## Finding a crystal with a target maximum zone-centre phonon frequency without LO shift among crystals that contain gallium

Among 10 crystals that contain gallium, we look for a maximum zone-centre phonon frequency without LO shift of 830.68 cm⁻¹ within 20.00 cm⁻¹, calculating one candidate after another with PBE in CP2K 2026.2.

The table below lists the mean atomic mass of each candidate, which is already known:

| candidate | mean atomic mass (u) |
|---|---|
| Lu3GaO6 (R3) | 69.06 |
| VGaC2 (P6_3mc) | 36.17 |
| SrAl2Ga2 (P-3m1) | 56.21 |
| TiGa2Ag (P4/mmm) | 73.80 |
| YZnGaO4 (R3m) | 41.14 |
| AlGaCo (half-Heusler) | 51.88 |
| GaInSbAs (R3m) | 95.31 |
| Ga5Sb2As2P (R3m) | 77.30 |
| MnGaPt (half-Heusler) | 106.58 |
| GaIn2AsN2 (Imm2) | 67.05 |

For crystals that contain gallium, earlier results link a higher mean atomic mass to a lower maximum zone-centre phonon frequency without LO shift in most cases. Candidates are picked with this in mind.

The first candidate is TiGa2Ag, and its maximum zone-centre phonon frequency without LO shift comes out as 211.72 cm⁻¹. Since the value is below the target, we turn to YZnGaO4, with a lower mean atomic mass of 41.14 u. It returns 638.43 cm⁻¹. To raise the value, the next candidate has a lower mean atomic mass. This is VGaC2 at 36.17 u, giving 824.27 cm⁻¹. This is within the tolerance, so this crystal is the one sought.